Here the question is which of 13 crystals of space group P3m1 that contain arsenic gives a volume per atom of 21.6 Å³. A deviation of 0.5 Å³ is allowed. The volume per atom is calculated candidate by candidate, using PBEsol in GPAW 26.7.0. The table below shows the known mean atomic mass of each candidate.

| candidate | mean atomic mass (u) |
|---|---|
| Ga5BAs6 | 67.41 |
| Al6As3P2N | 38.55 |
| K10Au2AsP3 | 59.55 |
| Y2AsN | 66.69 |
| Ga2AsN | 57.09 |
| CaInAs | 76.61 |
| AlGa2As2P | 57.87 |
| Ga4In2SbAs5 | 83.74 |
| Ga3AlAs4 | 66.98 |
| SrInAs | 92.45 |
| Cd2AsCl | 83.80 |
| In3AsP2 | 80.22 |
| BaInAs | 109.02 |

Earlier results cover crystals of space group P3m1 that contain arsenic. In them, the volume per atom is mostly larger where the mean atomic mass is higher. This helps decide which candidate to try. BaInAs is calculated first. The result is 31.8 Å³. That is too high. So the next crystal should have a lower mean atomic mass. The choice is Ga5BAs6, with a mean atomic mass of 67.41 u. It gives 21.5 Å³. The search ends here. This crystal is the one sought.